Among 11 point defects in crystals that contain sulfur, one with a change in volume per atom of −0.46 % is sought. The tolerance is 0.08 %. Candidates are calculated one after the other with r2SCAN+D3(BJ) in VASP. Each candidate already has a calculated distance to the site's neighbours. The values are as follows.

\begin{tabular}{lrrr}
\hline
candidate & crystal structure & defect & mean distance to neighbours (Å) \\
\hline
Sb2AsS2 & C2/m & Ge-doped, cell of 30 atoms & 2.60 \\
Mo4Se7S & P3m1 & Al-doped, cell of 36 atoms & 2.55 \\
GeSnSe3S & P3m1 & P-doped, cell of 24 atoms & 2.43 \\
W4Se5S3 & P3m1 & As-doped, cell of 36 atoms & 2.52 \\
TaWS4 & P-3m1 & N-doped, cell of 36 atoms & 2.02 \\
NbW3Se6S2 & P3m1 & P-doped, cell of 36 atoms & 2.40 \\
HgS & P3\_221 & Te-doped, cell of 24 atoms & 2.64 \\
Hf2SnS6 & P-3m1 & Br-doped, cell of 36 atoms & 2.77 \\
HfPtSe2S2 & Pm & Sb-doped, cell of 24 atoms & 2.94 \\
Mo2TeSeS2 & P3m1 & P-doped, cell of 24 atoms & 2.44 \\
Ga4In2Se3S3 & Cm & 25\% Si & 2.35 \\
\hline
\end{tabular}

Earlier results for point defects in crystals that contain sulfur show a trend. Those with a larger distance to the site's neighbours mostly have a larger change in volume per atom. This guides the choice. The rule applies only to point defects in crystals that contain sulfur.

Ge-doped Sb2AsS2 is calculated first. Its change in volume per atom is 0.06 %. The result is too high. Next comes As-doped W4Se5S3, with a smaller distance to the site's neighbours of 2.52 Å. Its value is −0.50 %. That is the crystal looked for. No further candidates are needed.